The aim was to find the biaxial strain in the (0001) plane at which the maximum zone-centre phonon frequency without LO shift of NaNbS2 (P6_3/mmc) reached 401.5 cm⁻¹, within 0.6 cm⁻¹. Each run was a PET-MAD-S 1.6 calculation in UPET. No runs were possible at settings other than -2.25, -1.5, -0.75 and 0 %.

The first run, at 0 %, gave 397.9 cm⁻¹. Because the first run had already used an extreme setting and its value was too low, the search could only move in one direction. The next run used -0.75 %, which gave 401.2 cm⁻¹. That value was close enough to 401.5 cm⁻¹, and the search stopped there, having taken two runs.